Target Fermi velocity for Ag2AuSn (P3m1) through adjustment of the biaxial strain in the (0001) plane

For Ag2AuSn (P3m1), we search for the biaxial strain in the (0001) plane that brings the Fermi velocity to 10.55 ×10⁵ m/s within 0.04 ×10⁵ m/s. Each run is a PBEsol calculation in VASP. Only the settings 0, +0.5, +1 and +1.5 % can be computed, and the search is restricted to these values.

The first run, at 0 %, gives 11.08 ×10⁵ m/s. Because the first run already sat at the end of the range and came out too high, every remaining setting lies on one side of it. We therefore continued with +1 % and obtained 10.54 ×10⁵ m/s. That is close enough to the target of 10.55 ×10⁵ m/s, and the search stops after two runs.